## Setting the mean nearest-neighbour distance of Mn3Al (I4/mmm) by means of the biaxial strain in the (001) plane

At what biaxial strain in the (001) plane does the mean nearest-neighbour distance of Mn3Al (I4/mmm) come to 2.5462 Å, within 0.0007 Å? Calculations with PBEsol in CP2K provide the answer. I could run the calculations only at the following settings: -2, -1, 0, +1 and +2 %.

A first run at 0 % resulted in 2.5435 Å. Too low a value and no indication of direction led to a second run, at −2 %, which yielded 2.5489 Å. The last two runs, joined by a straight line, point to about −1.0 %. I therefore calculated at −1 % and obtained 2.5464 Å. This falls within the tolerance, and the search was complete.